Mean nearest-neighbour distance of Fe6CuSn4 (R-3m) as a function of pressure

At which pressure does the mean nearest-neighbour distance of Fe6CuSn4 (R-3m) reach 2.5370 Å, within 0.0050 Å? Calculations with PET-OMat-S in UPET answer this. The available settings are limited to 0, 5, 10 and 20 GPa.

A first calculation at 5 GPa yields 2.5156 Å. So far the value was too low. The next setting, 0 GPa, lies on the side indicated by the fact that pressure usually brings the atoms closer together. Its result was 2.5373 Å. This lies within the tolerance of the target, so the search ends. Interpolating between the runs places exactly 2.5370 Å at about 0.07 GPa.